The task is to find the biaxial strain in the (0001) plane at which the minimum direct gap of WSeS (P6_3mc) reaches 1.671 eV, within 0.020 eV. We answer this with rev-vdW-DF2 calculations in VASP. The available settings are -1, 0, +1 and +2 %. Calculations at any other setting cannot be requested.

The search begins with a run at −1 %, which gives 1.812 eV. With the first result too high and the first setting already at the edge of the range, there is only one direction left to search. Running 0 % next gives 1.676 eV. With that, the target is reached within the tolerance and the workflow stops.